Sought is the biaxial strain in the (001) plane at which Ta2VC3 (Immm) has a density of 12.203 g/cm³, within 0.040 g/cm³. Calculations with PBE in CP2K are used. Runs are restricted to -2.4, -1.2, 0, +1.2 and +2.4 %, and no other settings can be used.

Starting at 0 %, the result is 11.817 g/cm³.

It is known that stretching a crystal usually lowers its density. With the current value too low, -2.4 % was therefore chosen next, and 12.205 g/cm³ was obtained.

The target is met at -2.4 % with 12.205 g/cm³. In all, two runs were made.